Among 10 crystals of space group Pmm2, one with a minimum direct gap of 1.1 eV (tolerance 0.1 eV) is wanted. Candidates are calculated singly with PBE in GPAW. All calculations start from structures relaxed with PBEsol.

The candidates and their known mean atomic masses are listed here.

```
candidate    mean atomic mass (u)
ZrTiGe2O6                   38.03
ZrHf2SnO8                   57.91
ZrPbBi2O6                   81.24
AlGaSbAs                    73.35
ZrTiPb2O6                   64.95
RbLiTa2O6                   55.03
Hf3SnO8                     65.18
NbPb2SbO6                   72.51
ZrTiSn2O6                   47.25
Al2In4As3P3                 69.24
```

The choice of candidate follows a trend seen in earlier results for crystals of space group Pmm2: a higher mean atomic mass mostly comes with a smaller minimum direct gap. First, ZrHf2SnO8 is calculated, giving a minimum direct gap of 2.7 eV. Too high. The next candidate, ZrPbBi2O6, has a higher mean atomic mass of 81.24 u and gives 1.1 eV. The search therefore ends here, with this crystal as the one sought.